We seek, among 9 crystals that contain sulfur, a crystal with an elastic constant C33 of 182 GPa. A deviation of 3 GPa is accepted. Each candidate is calculated separately with PET-OMAD-S, using UPET. Earlier calculations give the mean nearest-neighbour distance for every candidate. The following table lists them.

| candidate | structure | mean nearest-neighbour distance (Å) |
|---|---|---|
| BaPb3Se2S2 | R-3m | 3.0351 |
| SnSF2 | P4/mmm | 2.1668 |
| Ba3Sc2S6 | I4/mmm | 2.6210 |
| GaInS3 | R32 | 2.4772 |
| Cd5Se4S | I-4m2 | 2.6034 |
| MgHgS2 | P6_3mc | 2.4731 |
| Hf4SeS7 | R3m | 2.5404 |
| CdHg2S3 | I-4m2 | 2.5328 |
| CdSn2Se2S | P3m1 | 2.8502 |

The choice is guided by a trend. For crystals that contain sulfur, those with a larger mean nearest-neighbour distance mostly show a lower elastic constant C33.

First, CdSn2Se2S is calculated. Its elastic constant C33 is 78 GPa. The value is too low. A smaller mean nearest-neighbour distance is called for, so SnSF2 comes next (2.1668 Å). The result is 181 GPa. This is the crystal we were looking for.